Finding the strain along [001] under uniaxial stress that gives PbSe (rock salt) a target volume per atom

I want the strain along [001] under uniaxial stress at which the volume per atom of PbSe (rock salt) reaches 29.91 Å³, within 0.04 Å³. I calculate it with PBE in GPAW. I have no settings other than -3, -2, -1 and 0 % to work with.

At -1 % the result is 29.66 Å³.

I need to correct a value that is too low. Given that stretching a crystal usually gives it more volume, the setting to try is 0 %. It yields 29.91 Å³.

That meets the target of 29.91 Å³, and I end the search.